Which of these 10 crystals that contain tantalum has a formation energy of -2.271 eV/atom, within 0.080 eV/atom? We find out by running SevenNet-0 in SevenNet on one candidate at a time. We know the mean nearest-neighbour distance of every candidate from earlier calculations. The table shows them.

| candidate | structure | mean nearest-neighbour distance (Å) |
|---|---|---|
| HfTaC | R3m | 2.2274 |
| Sr2YTaO6 | Amm2 | 2.0984 |
| Mg2TaN3 | C2/m | 2.1472 |
| TaNbN2 | P-6 | 2.0921 |
| TiTaCu2 | P-6m2 | 2.7183 |
| HfTaSnO6 | Imm2 | 2.1685 |
| TaGaO4 | Cmc2_1 | 1.9045 |
| Hf6TaNbC8 | C2/m | 2.2903 |
| YTaN2F2 | P-4m2 | 2.1031 |
| TaNbTc2 | Heusler | 2.7660 |

We lean on a trend from earlier results. In crystals that contain tantalum, the ones with a larger mean nearest-neighbour distance mostly show a higher formation energy, and that tells us where to look.

1. We begin with TaNbN2 and get -0.931 eV/atom.
2. That lands too high. We choose TaGaO4, which has a smaller mean nearest-neighbour distance of 1.9045 Å, and get -2.298 eV/atom.

This crystal fits -2.271 eV/atom, and the search ends here after two runs.